The minimum direct gap of ScAl3O6 (R3) is to be brought to 5.23 eV, within 0.01 eV. The required biaxial strain in the (0001) plane is found by runs with PBEsol, done in Quantum ESPRESSO 7.5. The runs are limited to -1.5, -1, -0.5 and 0 %.

First, -1 % is tried. It gives 5.37 eV. This result is too high. To find the direction, a second run is needed. At -1.5 %, it gives 5.40 eV. The last step went the wrong way. So the next run is made on the other side, at -0.5 %. It gives 5.33 eV. Moving on in the same direction, 0 % is tried. It gives 5.23 eV. With this, the tolerance is met after four runs. No further runs are made.

A summary of every run is given in the following table, in the order of calculation.

```
strain (%)  minimum direct gap (eV)
-1                             5.37
-1.5                           5.40
-0.5                           5.33
0                              5.23
```